Which strain along [001] under uniaxial stress gives YRu2P2 (I4/mmm) a mean nearest-neighbour distance of 2.4782 Å within 0.0001 Å? Runs with PBEsol in VASP 6.6.1 answer this. The available settings are limited to -2, -1, 0, +1 and +2 %.

At 0 %: 2.4785 Å.

The value so far is too high. Since stretching a crystal usually moves its atoms apart, the next setting is -1 %, which gives 2.4782 Å. The search is complete after two runs, as this result lies within tolerance.